Goal: find, among 15 crystals that contain tellurium, a crystal with a density of 4.668 g/cm³, within 0.100 g/cm³. We run PBEsol in the unnamed plane-wave code on one candidate at a time. What we do know up front is the mean atomic mass of every candidate:

```
candidate,structure,mean atomic mass (u)
Te5Se3,I4/mmm,109
Sc5GeTe4,I4/m,81
ScTe,NiAs type,86
MgTe,wurtzite,76
Sn4TeSeS2,Pm,93
Zn5CdTe3Se3,P31m,88
YScAsTe,Cm,84
Ge2TeS,Pm,76
CdHgTeS,R3m,118
Ba2CuTeO6,I4/mmm,56
Mg2TeSe,R-3m,64
Mg3TeSeS,P3m1,52
Cd3HgTe3S,R3m,119
SrCaTe2,P4/mmm,96
GaInTe5,I-4,118
```

So to pick the next candidate, we lean on what earlier results show for crystals that contain tellurium: those with a higher mean atomic mass mostly have a higher density.

Starting with GaInTe5, the result is 6.157 g/cm³. Too high. Next is Zn5CdTe3Se3, whose mean atomic mass is lower at 88 u, and it gives 5.637 g/cm³. Since the result is above the target, we pick Mg2TeSe with its lower mean atomic mass of 64 u. That gives 4.615 g/cm³. That matches the target of 4.668 g/cm³ within the tolerance, so this crystal is the one we wanted.